The target is a density of 1.7 g/cm³, within 0.2 g/cm³. There are 12 crystals of space group P-3m1 that contain carbon to choose from. Each is calculated in turn with LDA in GPAW.

The following table lists the candidates with their mean atomic mass, known beforehand.

| candidate | mean atomic mass (u) |
|---|---|
| MgAl2C2 | 20.5 |
| Zr2TiC3 | 44.4 |
| HC | 6.5 |
| Ti3NbAl2C2 | 39.3 |
| Al2HgC2 | 55.7 |
| Y2CN2O2 | 35.7 |
| BaAl2C2 | 43.1 |
| BeAl2C2 | 17.4 |
| TaMoC2 | 75.2 |
| Cs2PtC2 | 97.0 |
| CaAl2C2 | 23.6 |
| SrAl2C2 | 33.1 |

Earlier results for crystals of space group P-3m1 that contain carbon show a trend. Those with a higher mean atomic mass mostly have a higher density. We use this to guide the choice.

The search begins with BaAl2C2. Its density is 4.8 g/cm³. This is too high, so the next candidate has a lower mean atomic mass: HC, with 6.5 u. It gives 1.8 g/cm³. The value fits the target within the tolerance. The search ends after two runs.